At what share of Sr replaced by Pb does the density of SrTe (rock salt) reach 5.030 g/cm³, within 0.200 g/cm³? We answer this with PET-OMAD-S calculations in UPET. Runs are limited to 0, 25, 50, 75 and 100 %, and no intermediate settings are available.

The first run, at 75 %, gives 7.399 g/cm³.

This is too high, and a single run does not show which way to go, so a second run is made at 100 %. It gives 8.325 g/cm³.

A straight line through the last two runs reaches the target at about 11 %. The nearest available setting is 0 %, which gives 4.956 g/cm³.

This lies within the tolerance, and the search is complete after three runs in total.

All runs mentioned in this section appear in the table that follows, arranged in the order of their execution.

```
share replaced (%)  density (g/cm³)
75                            7.399
100                           8.325
0                             4.956
```